This section determines the share of Te replaced by S at which Cd4Te3Se (Amm2) has a mean nearest-neighbour distance of 2.53 Å, within 0.01 Å, using Stillinger-Weber in LAMMPS. At present, runs can be set up at 0, 33.3, 66.7 and 100 % only.

At 66.7 %, the first run gives 2.58 Å.

One run leaves the direction open, and the value is too high. The second run, at 33.3 %, gives 2.62 Å.

Wrong direction. Going to the other side, to 100 %, gives 2.54 Å.

With this, the search is complete after three runs.